### Screening crystals that contain calcium for a target effective hole mass

Among 11 crystals that contain calcium, a crystal with an effective hole mass of 0.59 mₑ, within 0.04 mₑ, is sought. The candidates are calculated individually with PBE+D3(BJ) in CP2K 2026.2. The band gap of each candidate is known from earlier calculations and is listed below.

```
candidate,structure,band gap (eV)
BaCaH4,Pmn2_1,2.42
BaCaMgTeO6,F-43m,1.72
CaMg2Bi2,P-3m1,0.60
CaHgCl4,P-4m2,1.39
CaMg2Cl6,C2/m,5.09
Ca8SbAsP2I4,P-1,1.36
CaH2O2,P-3m1,4.25
Ca2Sb2Te5,P-3m1,0.41
CaCdF4,P4/nmm,2.43
Ca2PF,P-3m1,0.44
SrCa3Zn2N4,Amm2,0.68
```

The selection is guided by a trend seen in earlier results for crystals that contain calcium: those with a larger band gap tend to have a larger effective hole mass. The search starts with CaCdF4, and the result is 1.24 mₑ. The last value being too high, Ca2Sb2Te5 follows, with a smaller band gap of 0.41 eV. It returns 0.19 mₑ. From the last two results, a straight line indicates a band gap of roughly 1.18 eV. Ca8SbAsP2I4, whose band gap of 1.36 eV is nearest among those left, gives 0.58 mₑ. Since the value is sufficiently close to the target of 0.59 mₑ, this is the crystal that was being looked for. The search required three runs.